The density of AlB7N8 (Cm) should come to 3.263 g/cm³, give or take 0.008 g/cm³. We vary the biaxial strain in the (001) plane and compute the density with PBE in VASP 6.6.1. The available settings are 0, +1, +2 and +3 %. No other settings can be run.

First run: 0 %, giving 3.433 g/cm³.

The value so far is too high. Since stretching a crystal usually lowers its density, the next setting is +2 %. It gives 3.318 g/cm³.

A straight line through the last two runs reaches the target near +3.0 %. The closest available setting is +3 %, which gives 3.263 g/cm³.

This is within the tolerance, so the search ends.